### Finding the biaxial strain in the (0001) plane at which MoS2 (P6_3/mmc) reaches a target minimum direct gap

We want the biaxial strain in the (0001) plane at which MoS2 (P6_3/mmc) has a minimum direct gap of 1.40 eV, give or take 0.02 eV. To find it we run LDA calculations with CP2K. Now, runs can be done at 0, +1.2, +2.4 and +3.6 %, but not at any other setting.

The first run is at 0 %, and it comes out at 1.78 eV.

The first run lay at the limit of the available settings, and its value is too high. Of the settings left, +1.2 % is taken next. The result is 1.64 eV.

From the last two runs, a straight line suggests about +3.3 %. So +3.6 % is next, being the nearest we have, and it comes out at 1.40 eV.

That is within the tolerance of the target, so the search stops here.